Selecting from crystals that contain aluminium by band gap

Question: which of 11 crystals that contain aluminium has a band gap of 1.79 eV, within 0.20 eV? The band gap is calculated for one candidate at a time with PBE in SIESTA. Earlier calculations give the following mean nearest-neighbour distance for the candidates.

```
candidate            mean nearest-neighbour distance (Å)
Al2Cd4CuIr (R3m)                                    2.69
Al4Sb3As (P3m1)                                     2.62
LuAl2GaS6 (R3)                                      2.43
AlHO2 (Pnma)                                        1.38
AlP (WC type)                                       2.57
LaScAl2O6 (R32)                                     1.98
AlBN2 (P3m1)                                        1.66
ScZnAlO4 (R3m)                                      1.95
Al2RhOs (Heusler)                                   2.61
Al2GaNi4Ge (P4/mmm)                                 2.52
AlGa (Pnma)                                         2.67
```

For crystals that contain aluminium, mean nearest-neighbour distance and band gap have mostly moved in opposite directions in earlier results: a larger mean nearest-neighbour distance, a smaller band gap. Candidates are picked accordingly.

Starting with Al2GaNi4Ge, the band gap comes out as 0.00 eV. Being below the target, this result points to a crystal with a smaller mean nearest-neighbour distance. LaScAl2O6, whose mean nearest-neighbour distance is 1.98 Å, gives 3.69 eV. The result is too high. The next candidate is LuAl2GaS6, with a larger mean nearest-neighbour distance of 2.43 Å. It gives 1.75 eV. This crystal meets the target within tolerance, found after three runs. End of search.